Question: which of 9 crystals that contain zinc reaches a bulk modulus of 52.5 GPa, within 0.5 GPa? I answer it one calculation at a time, with PET-MAD-S 1.6 in UPET. Each candidate's volume per atom, taken from earlier calculations, is shown below.

```
candidate,structure,volume per atom (Å³)
Mg3Zn4CdSe8,P3m1,24.8
Mg2Zn2TeSeS2,Pm,24.2
MgZn5Te5S,P3m1,27.8
MgZnO2,P-4m2,11.8
Zn3Hg3Se2S4,P3m1,23.8
Zn2SnPCl3,P4/mmm,21.9
Zn2CdTe2Se,P3m1,28.6
MgZn3Hg2Se6,Cm,25.4
Zn4Cd8Te4Se5S3,P1,27.8
```

Previous results for crystals that contain zinc link volume per atom and bulk modulus. Those with a larger volume per atom mostly have a lower bulk modulus, and I choose on that basis.

Starting with MgZn5Te5S: 47.1 GPa.

Below target. The next choice is MgZn3Hg2Se6, with a smaller volume per atom of 25.4 Å³, giving 52.9 GPa.

So this is the one, and I stop here.